This search runs through 12 crystals that contain germanium, one calculation at a time, until one has a formation energy of −1.234 eV/atom, within 0.050 eV/atom. All calculations use PBEsol in GPAW 26.7.0.

Earlier calculations already provide the volume per atom of each candidate, as listed below.

\begin{tabular}{lrr}
\hline
candidate & structure & volume per atom (Å³) \\
\hline
TaSiGe & P4/mmm & 15.2 \\
GeSn3C2 & Cm & 19.4 \\
Pt6Si3Ge & C2/m & 15.2 \\
MgCd3Ge2 & Pn-3m & 22.2 \\
Si5Ge6Sn & Pmm2 & 22.5 \\
Ge3SnTe2Se2 & C2/m & 24.7 \\
HfCo6Si3Ge3 & P-6m2 & 12.3 \\
CoNiGe2 & Pmc2\_1 & 13.0 \\
Si4Ge6SnPb & C222 & 23.9 \\
Ru2W2Si7Ge & Pm & 13.4 \\
Zn3CdSi2Ge2O12 & P1 & 9.1 \\
Ge2Sn2Te3S & Pmmm & 26.5 \\
\hline
\end{tabular}

Earlier results for crystals that contain germanium show that those with a larger volume per atom mostly have a higher formation energy as well. This trend guides the choice among the candidates. The calculation for Si5Ge6Sn, the first candidate, gives 0.048 eV/atom. This is too high, so the next candidate should have a smaller volume per atom: Zn3CdSi2Ge2O12, with 9.1 Å³. It gives −1.793 eV/atom. A straight line through the last two results puts the target at a volume per atom of about 13.2 Å³. Of the candidates left, CoNiGe2 comes nearest (13.0 Å³), and it gives −0.353 eV/atom. Joining the last two results with a straight line points to a volume per atom near 10.6 Å³. The closest remaining candidate is HfCo6Si3Ge3, at 12.3 Å³, which yields −0.499 eV/atom. So the search ends without finding the crystal it was looking for. Taken together, the earlier results and the search rule narrow the volume per atom down to between 9.1 Å³ and 12.3 Å³, a window that none of the remaining candidates enters. The nearest approach to the target of −1.234 eV/atom was made by Zn3CdSi2Ge2O12, with −1.793 eV/atom.